Candidates among crystals of space group Pm for a required effective electron mass

Calculations with PBEsol in SIESTA were performed for one candidate at a time, in order to identify among 14 crystals of space group Pm one whose effective electron mass is 0.41 mₑ, within 0.02 mₑ.

Values of the band gap, obtained in earlier calculations, are available for all candidates and are listed below.

| candidate | band gap (eV) |
|---|---|
| Li4Zn2SiGeO8 | 3.48 |
| Si5SnN8 | 2.82 |
| Mg2ZnCdO4 | 1.40 |
| MgZn2CdO4 | 0.82 |
| ScAl2InN4 | 2.06 |
| SiGeSnN4 | 1.55 |
| Zn3CdO4 | 0.39 |
| Hf3Si2GeN8 | 1.65 |
| Cs4ZnHgCl8 | 3.19 |
| K2La2SiC3O12 | 3.26 |
| KNaH2O2 | 2.81 |
| Pb8Te3Se3S2 | 0.64 |
| ZnBe2CdO4 | 1.42 |
| GaAl3N4 | 3.63 |

For crystals of space group Pm, earlier results indicate that the effective electron mass is mostly larger where the band gap is larger. This was taken into account when the candidates were chosen.

The calculation for Zn3CdO4, taken first, gave 0.09 mₑ. Too low a result led to the choice of a crystal with a larger band gap, namely ScAl2InN4 (2.06 eV), which yielded 0.26 mₑ. A straight line through the last two results indicates a band gap near 3.53 eV. Among those left, Li4Zn2SiGeO8 (3.48 eV) is nearest and gave 0.42 mₑ. The search was accordingly concluded, this crystal being the one that was looked for.